For TaAs (I4_1md), at which biaxial strain in the (001) plane does the density come to 12.230 g/cm³ within 0.010 g/cm³? This is settled by PBEsol calculations in VASP. Worth bearing in mind that runs are limited to -0.8, 0, +0.8 and +1.6 %.

A first calculation at −0.8 % comes out at 12.529 g/cm³. Because stretching a crystal usually lowers its density, and the current value is too high, 0 % is the setting to try next. It gives 12.436 g/cm³. The last two runs, joined by a straight line, point to roughly +1.77 %. Running at +1.6 %, the nearest available, gives 12.236 g/cm³. This meets the target of 12.230 g/cm³ to within the tolerance, and the search ends.